We are looking among 10 crystals that contain nitrogen for one with a minimum direct gap of 1.8 eV, give or take 0.1 eV. Candidates are calculated one by one with AM05 in VASP 6.6.1.

We already have the volume per atom of every candidate from earlier calculations. The table sums it up.

| candidate | structure | volume per atom (Å³) |
|---|---|---|
| B3PN2 | I-4m2 | 7.6 |
| AlN | zinc blende | 10.5 |
| GaN | zinc blende | 11.3 |
| Sc2AlInN4 | Cmmm | 10.8 |
| ScAl4BN6 | P3m1 | 10.3 |
| Ca6BiSbN2 | Fm-3m | 22.6 |
| YAlBN3 | P3m1 | 11.1 |
| Y2In3N5 | R-3m | 13.2 |
| BN | zinc blende | 5.9 |
| Sc3GaN4 | P-43m | 13.5 |

Among crystals that contain nitrogen, those with a larger volume per atom mostly have a smaller minimum direct gap, judging by earlier results. That shapes which candidate we try.

The first candidate is YAlBN3, and its minimum direct gap comes out at 2.2 eV.

Above target, so on to GaN, where the volume per atom is larger (11.3 Å³). It gives 1.8 eV.

The search is done, since this crystal is the match. Total: two runs.